Which of 12 crystals of space group Pm-3m has an elastic constant C44 of 21.81 GPa, within 3.00 GPa? To answer this, the candidates are calculated one at a time with SevenNet-0 in SevenNet 0.13.0.

Earlier calculations give the mean nearest-neighbour distance for every candidate. They are listed below.

```json
[
  {"candidate": "Sr3PbF8", "mean nearest-neighbour distance (Å)": 2.54},
  {"candidate": "Zr3CrN4", "mean nearest-neighbour distance (Å)": 2.27},
  {"candidate": "Ga3InN4", "mean nearest-neighbour distance (Å)": 2.22},
  {"candidate": "Ba3SiO", "mean nearest-neighbour distance (Å)": 2.96},
  {"candidate": "Sc3TiN4", "mean nearest-neighbour distance (Å)": 2.22},
  {"candidate": "Y3InP4", "mean nearest-neighbour distance (Å)": 2.84},
  {"candidate": "Gd3TiC", "mean nearest-neighbour distance (Å)": 2.71},
  {"candidate": "TaNb3C4", "mean nearest-neighbour distance (Å)": 2.25},
  {"candidate": "Ba3SiS", "mean nearest-neighbour distance (Å)": 3.18},
  {"candidate": "Nb3VC4", "mean nearest-neighbour distance (Å)": 2.22},
  {"candidate": "Nb4N", "mean nearest-neighbour distance (Å)": 2.35},
  {"candidate": "Zr3InN4", "mean nearest-neighbour distance (Å)": 2.31}
]
```

Earlier work on crystals of space group Pm-3m gives a rule. A larger mean nearest-neighbour distance mostly means a lower elastic constant C44. The search follows this rule. First, Ba3SiO is calculated. The result is 13.21 GPa. Since this is too low, Gd3TiC is chosen next. Its mean nearest-neighbour distance, 2.71 Å, is smaller. It gives 23.32 GPa. This crystal is the one sought. The search took two runs.